Finding the share of P replaced by As that gives GaP (zinc blende) a set mean nearest-neighbour distance

We calculate the mean nearest-neighbour distance of GaP (zinc blende) with PBE in VASP at several values of the share of P replaced by As until it equals 2.4047 Å within 0.0050 Å. Runs can be made at 0, 25, 50, 75 and 100 % only.

A first run at 100 % yields 2.4884 Å. Since the first run, at an end setting, already gave a value that is too high, only one side is left. Next: 75 %, giving 2.4383 Å. A linear estimate puts the target at about 58 %, so 50 % is next and gives 2.4203 Å. The last two runs, joined by a straight line, point to about 28 %. At 25 %, the closest available, the result is 2.4019 Å. This lies within the tolerance. Done after four runs.